# Finding the pressure that gives CoRuSi4 (P4/mmm) a chosen volume per atom

Goal: a volume per atom of 13.348 Å³ for CoRuSi4 (P4/mmm), within 0.050 Å³, by choosing the pressure. Method: PBE, run in VASP. Only the settings 0, 4, 8, 12 and 16 GPa are open to us.

The search starts at 4 GPa, which gives 13.603 Å³.

So far the value is too high. We know that pressure lowers the volume per atom. The search therefore moves to 8 GPa. The result is 13.336 Å³.

The result is close enough to 13.348 Å³. The search is complete after two runs.

Interpolation gives about 7.82 GPa as the setting for exactly 13.348 Å³.